Using CP2K with LDA, runs at several settings were made to find the shear strain between [1-100] and [11-20] at which the mean nearest-neighbour distance of Ca2NCl (R-3m) is 2.5115 Å, within 0.0020 Å. Only the settings 0, +1.5, +3 and +4.5 % were available for the runs.

A first run was made at +4.5 % and gave 2.4867 Å.

A value below the target was obtained in the first run, which used a setting at one end of the range. The search is therefore continued on the one remaining side, with +1.5 %. The result is 2.5106 Å.

That is within the tolerance, so this run concluded the search.